Which biaxial strain in the (0001) plane gives GaIn6P7 (R3m) the density we want

Take GaIn6P7 (R3m). Which biaxial strain in the (0001) plane gives it a density of 4.552 g/cm³, to within 0.007 g/cm³? We'll find out by running GFN1-xTB in tblite 0.8.0. We can't pick any setting we like. We can run at -2.4, -1.6, -0.8 and 0 %, and only there.

First run: 0 %. Result: 4.466 g/cm³. Right now we are too low. Here is the physics: stretching a crystal usually lowers its density. That points to −0.8 %. The result is 4.511 g/cm³. Put a straight line through those two points. The target sits at roughly −1.53 %. We run −1.6 %, the nearest setting, and get 4.556 g/cm³. This one is within the tolerance. So we are finished. It took three runs.